We look among 11 crystals of three elements for one with a band gap of 3.05 eV, within 0.20 eV. Each candidate is calculated separately with RS-DDH in VASP. We did not relax the structures again, since they had already been relaxed with r2SCAN.

For each candidate we already have the mean atomic mass, which is shown here.

```
candidate                  mean atomic mass (u)
LuTaO4 (Cmc2_1)                           69.99
Zn3TeS2 (I-4m2)                           64.64
Ba2Cu2O3 (C2/m)                           64.25
Cd3HgS4 (P3m1)                            83.26
ZnGeN2 (Pna2_1)                           41.51
PbTiO3 (P4mm)                             60.61
MgZn5Te6 (Pmm2)                           93.07
Ti3GeO8 (P-4m2)                           28.69
TaIrGe (half-Heusler)                    148.60
SrCaO2 (P4/mmm)                           39.92
SnPbO3 (cubic perovskite)                 74.78
```

In earlier work on crystals of three elements, crystals with a higher mean atomic mass mostly had a smaller band gap. We rely on this trend, within crystals of three elements, to pick the next candidate.

Our first candidate, Zn3TeS2, gives 2.16 eV. As the value falls short of the target, the next candidate is chosen with a lower mean atomic mass. This is ZnGeN2 (41.51 u), which yields 3.30 eV. That is too high, so the next candidate has a higher mean atomic mass: PbTiO3, with 60.61 u. It gives 3.02 eV. This is within the tolerance: PbTiO3, with 3.02 eV, is the crystal we were looking for.